## Target density: a search among crystals of four elements

This memo tracks a search through 13 crystals of four elements for a density of 7.9 g/cm³, within 0.2 g/cm³. Each candidate is run separately with PBEsol in VASP. Each candidate's mean atomic mass is known beforehand and is listed here.

| candidate | mean atomic mass (u) |
|---|---|
| HgPbSeS (P4/mmm) | 129.7 |
| ZrVRuSi2 (I-4m2) | 59.9 |
| LiLaSnP2 (Pmmm) | 65.3 |
| LaV2PbO5 (P4/mmm) | 58.7 |
| ZrHf2IrSi4 (Pm) | 94.1 |
| Ta2WMoN4 (P3m1) | 87.2 |
| CoIrSi2Ge2 (R-3m) | 75.4 |
| Zn3AlGaO6 (R3m) | 35.3 |
| ZrSiSnC (Pmm2) | 62.5 |
| BaW2PbO8 (I-4) | 70.0 |
| LiHf2AlO6 (Pmm2) | 48.7 |
| La2AlGaNi8 (P-6m2) | 70.3 |
| TiSnPb2O6 (P4/mmm) | 67.7 |

Among crystals of four elements, those with a higher mean atomic mass mostly have a higher density as well, judging by earlier results. That shapes which candidate we try.

We start with ZrVRuSi2. Its density is 6.6 g/cm³.

The result is below target, so a higher mean atomic mass is called for. La2AlGaNi8 has 70.3 u and comes out at 8.1 g/cm³.

That matches the target of 7.9 g/cm³, and the search ends with this crystal.